**Selection of a crystal from crystals that contain molybdenum by its minimum direct gap**

A minimum direct gap of 0.840 eV, with a tolerance of 0.030 eV, is to be found among 10 crystals that contain molybdenum. Each candidate is calculated separately with rev-vdW-DF2 in VASP. Values of mean nearest-neighbour distance known from earlier calculations are listed below for each candidate:

```
candidate	structure	mean nearest-neighbour distance (Å)
WMo3Te3Se5	P3m1	2.595
WMoO6	Amm2	1.812
WMo3Se4S4	Pm	2.454
Mo4Te7Se	Pm	2.684
W3MoS8	Imm2	2.414
Mo4Te5Se3	P3m1	2.641
W3MoS8	Pmm2	2.414
MoSeS	P-6m2	2.475
WMo2Se6	Cm	2.540
CrMoO6	P2_1/m	1.710
```

Among crystals that contain molybdenum, minimum direct gap mostly falls as mean nearest-neighbour distance rises according to earlier results. This trend was used to pick the next candidate.

For W3MoS8 (Imm2), taken as the first candidate, 1.524 eV is obtained. This is too high, so a crystal with a larger mean nearest-neighbour distance is taken next: Mo4Te7Se, with a mean nearest-neighbour distance of 2.684 Å. It gives 0.798 eV. The linear estimate based on the last two points gives a mean nearest-neighbour distance of about 2.668 Å. Among the candidates not yet calculated, Mo4Te5Se3 is closest at 2.641 Å. It gives 0.825 eV. This crystal is thus the one that was sought, found after three runs.